PBE calculations in GPAW are used to find the thickness of a film with (101) faces that gives MoGe2 (I4/mmm) a surface energy of 1.526 J/m². A result within 0.003 J/m² counts as a match. Runs are available only at 6.2, 9.3, 12.4 and 15.5 Å.

The first calculation is done at 9.3 Å. It gives 1.536 J/m². The value is above the target. A second run at 12.4 Å is needed to find the direction. It gives 1.528 J/m². The search ends here, after two runs. The result is within the tolerance.